The volume per atom of Al3As2P (I-4m2) as a function of strain along [100] under uniaxial stress

At which strain along [100] under uniaxial stress does the volume per atom of Al3As2P (I-4m2) come to 22.514 Å³, within 0.010 Å³? We answer this with PBE calculations in VASP 6.6.1. Calculations are available only at -2.25, -1.5, -0.75 and 0 %.

Starting at 0 %, we obtain 22.605 Å³. The value so far is too high. Since stretching a crystal usually gives it more volume, the next run used -1.5 %, which gave 22.428 Å³. From the last two runs, a linear estimate puts the target at about -0.77 %. The closest available setting is -0.75 %, which gives 22.518 Å³. This result lies within the tolerance, which ends the search after three runs.

For reference, the table gives all runs in the sequence in which they were performed.

```
strain (%)	volume per atom (Å³)
0	22.605
-1.5	22.428
-0.75	22.518
```